Here is our question. Which of 11 crystals that contain gallium has an effective electron mass of 0.355 mₑ, within 0.010 mₑ? We calculate the effective electron mass for one candidate at a time, using LDA in GPAW. The crystal structures were relaxed before these calculations. This was done with another method, PBEsol.

For each candidate, the minimum direct gap has been calculated before. These values are collected below.

\begin{tabular}{lr}
\hline
candidate & minimum direct gap (eV) \\
\hline
GaBP2 (R3m) & 1.2 \\
Ga2AsP (Cmm2) & 1.0 \\
Ga5InAs3P3 (Cm) & 0.6 \\
SrGa2O4 (Cc) & 2.9 \\
Ga5In3N8 (Pm) & 0.9 \\
AlGa5N6 (Cm) & 2.2 \\
GaAlN2 (Pmc2\_1) & 3.1 \\
Ga7As3P4 (R3) & 1.1 \\
AlGaIn2O6 (Cm) & 1.5 \\
LuGaO3 (R3c) & 3.5 \\
AlGa2In3P6 (C2) & 1.1 \\
\hline
\end{tabular}

For crystals that contain gallium, a larger minimum direct gap mostly goes with a larger effective electron mass. Earlier results show this. It helps us pick the next candidate.

The first candidate is Ga5InAs3P3. Its effective electron mass comes out as 0.067 mₑ.

The target is higher than this. We move to a crystal with a larger minimum direct gap. That is GaAlN2, at 3.1 eV. The result is 0.256 mₑ.

The value lies below the target. The next candidate should have a larger minimum direct gap. LuGaO3 has 3.5 eV, and it gives 0.362 mₑ.

This is the crystal we were looking for. The search stops here.